**Volume per atom of NiPd2PtSi2 (P-4m2) as a function of biaxial strain in the (100) plane**

Target: a volume per atom of 14.59 Å³ for NiPd2PtSi2 (P-4m2), within 0.02 Å³. Variable: biaxial strain in the (100) plane. Method: PBEsol in GPAW. The set of possible settings is fixed. It consists of -1.5, -0.75, 0, +0.75 and +1.5 %.

Start at 0 %. Result: 14.52 Å³. Because stretching a crystal usually gives it more volume and the current value is too low, the next setting to try is +1.5 %. This yields 14.67 Å³.

The last two runs define a straight line. It hits the target near +0.70 %. The run at +0.75 %, the nearest setting, gives 14.60 Å³. That meets the tolerance, and the search stops after three runs.